# A search among crystals that contain copper for a given Young's modulus

Target: a Young's modulus of 62.14 GPa, within 6.00 GPa. Candidates: 13 crystals that contain copper. Method: PET-OMat-S in UPET, one candidate per run.

Known values of volume per atom from earlier calculations:

| candidate | volume per atom (Å³) |
|---|---|
| Al3CoCuRu (Amm2) | 12.823 |
| Cu3Pt (Cu3Au type) | 12.838 |
| Ti2CoCuSn2 (P3m1) | 17.121 |
| Cu3TeSe (Pmm2) | 18.335 |
| AlCoCu (Pmmm) | 14.221 |
| Co2NiCu (P3m1) | 11.049 |
| MgCu4O5 (I-4m2) | 11.699 |
| Al3CuPtRh3 (P4mm) | 13.604 |
| Lu2Ga8Cu (P4/mmm) | 18.323 |
| Co2CuAuSn2 (P-3m1) | 15.442 |
| CuAg2Sn (Pmn2_1) | 17.828 |
| Cu7Au (Fm-3m) | 12.669 |
| NiCu3 (Cu3Au type) | 11.483 |

In earlier results for crystals that contain copper, a lower Young's modulus mostly comes with a larger volume per atom. Candidates are chosen with this in mind.

For NiCu3, the first candidate, the Young's modulus is 156.45 GPa. This is too high, so a crystal with a larger volume per atom is next: Co2CuAuSn2, with 15.442 Å³. It gives 70.29 GPa. Too high, so a crystal with a larger volume per atom is tried: Ti2CoCuSn2, at 17.121 Å³, which gives 113.51 GPa. The value for Ti2CoCuSn2 moved away from the target. Thus volume per atom is not the only factor. We go on. Since the value is too high, we try Cu3TeSe. Its volume per atom of 18.335 Å³ is larger. The result is 57.46 GPa. The result is close enough to 62.14 GPa, so this is the crystal looked for.